At what strain along [001] under uniaxial stress does the volume per atom of WMo3S8 (Imm2) reach 17.73 Å³, within 0.02 Å³? This is determined by calculations with rev-vdW-DF2 in VASP. Runs may be made at -3, -2, -1 and 0 %. No other settings are possible.

At 0 %, the first calculation yields 17.88 Å³. It is known that stretching a crystal usually gives it more volume. With the current value too high, this points to -1 % as the next setting, which gives 17.77 Å³. The direction was correct but the distance insufficient, so -2 % is tried next. It yields 17.66 Å³. Result: no setting found. The target (17.73 Å³) lies between the values from -2 % and -1 %, two neighbouring settings, and both miss the tolerance. The closest value is 17.77 Å³, from -1 %. A linear estimate between them gives about -1.4 %.

The following table gives every run described so far, in order of execution.

<table>
<tr><th>strain (%)</th><th>volume per atom (Å³)</th></tr>
<tr><td>0</td><td>17.88</td></tr>
<tr><td>-1</td><td>17.77</td></tr>
<tr><td>-2</td><td>17.66</td></tr>
</table>